# Finding a crystal with a wanted density among crystals of space group Pm

Using PBEsol in the unnamed code, we will calculate the density of 12 crystals of space group Pm one by one until we find one at 9.837 g/cm³, allowing a deviation of 0.200 g/cm³. Before starting, here is the mean atomic mass of each candidate, which is already known.

| candidate | mean atomic mass (u) |
|---|---|
| Si3Ge3Sn2 | 67 |
| Zn2CdHgSeS3 | 77 |
| Mg4TeSe2S | 52 |
| Al2Ga4Sb3P3 | 66 |
| Hf3Ti4TaSi8 | 71 |
| Zr3Nb2Cr3N8 | 45 |
| NiCuAgSn | 87 |
| MgZnCdCuO4 | 41 |
| Ni4CuAgBi2 | 103 |
| Cs4Sn4BrCl11 | 74 |
| Cu5Au3Sn8 | 116 |
| Sn2Pb6TeSe5S2 | 129 |

Among crystals of space group Pm, those with a higher mean atomic mass have mostly shown a higher density in earlier results. That rule guides the choice here.

Starting with Hf3Ti4TaSi8, the calculation yields 7.643 g/cm³. This is too low, so a crystal with a higher mean atomic mass is taken next: NiCuAgSn, with 87 u. It gives 9.779 g/cm³. This is the crystal we were looking for, so the search is finished.